**Screening point defects in crystals that contain zinc for a given defect formation energy**

Among 12 point defects in crystals that contain zinc, we look for a defect formation energy of 3.62 eV, within 0.10 eV. The defect formation energy of each candidate is calculated in turn, with PBE in GPAW 26.7.0. For each candidate, the maximum shift of a host atom is known from previous calculations. We list these values first.

| candidate | crystal structure | defect | max. shift of a host atom (Å) |
|---|---|---|---|
| ZnCdTe2 | P3m1 | Cd vacancy, cell of 35 atoms | 0.304 |
| CaZn2BiAs | P3m1 | Zn vacancy (4-fold site), cell of 29 atoms | 0.377 |
| ZnGeP2 | I-42d | Zn-on-Ge antisite, cell of 32 atoms | 0.061 |
| ZnHgS2 | P3m1 | Hg vacancy, cell of 35 atoms | 0.284 |
| Zn2TeSe | P3m1 | Te vacancy (site 2 of 2), cell of 31 atoms | 1.202 |
| MgZnO2 | Pmn2_1 | Zn interstitial, cell of 33 atoms | 1.073 |
| TiZnGa2 | P4/mmm | Zn-on-Ti antisite, cell of 32 atoms | 0.086 |
| Li2Zn2AsP | R3m | As vacancy, +1.2% biaxial strain in the (0001) plane, cell of 23 atoms | 0.409 |
| ZnGa2Te4 | I-4 | Ga vacancy (site 2 of 2), cell of 34 atoms | 0.878 |
| ZnAl2S4 | spinel | F interstitial, cell of 29 atoms | 0.118 |
| Zn3HgTe4 | P3m1 | Hg-on-Zn antisite (site 1 of 3), cell of 32 atoms | 0.198 |
| Zn3SeS2 | Cm | S vacancy (site 1 of 2), +1.2% biaxial strain in the (11-20) plane, cell of 23 atoms | 0.657 |

Among point defects in crystals that contain zinc, a larger maximum shift of a host atom has mostly gone with a higher defect formation energy in earlier results. This tells us where to look first.

1. We begin with the Hg vacancy in ZnHgS2, which gives 2.22 eV.
2. The result is below the target, so the next candidate should have a larger maximum shift of a host atom. We take the S vacancy in Zn3SeS2, whose maximum shift of a host atom is 0.657 Å, and get 3.67 eV.

This crystal is the one we were looking for, since its result lies within the tolerance of the target.